# Finding the biaxial strain in the (10-10) plane that gives AlN (wurtzite) a target volume per atom

For AlN (wurtzite), the biaxial strain in the (10-10) plane is varied until the volume per atom comes to 10.19 Å³ within 0.02 Å³. Runs use GPAW with PBEsol+D3(BJ). Only the settings -3.6, -2.4, -1.2 and 0 % are available for runs.

The search starts at −2.4 % with a result of 10.04 Å³. With the value too low, the search moves toward −1.2 % because stretching a crystal usually gives it more volume. That run gives 10.20 Å³. The result lies within the tolerance of the target, and the search stops after two runs.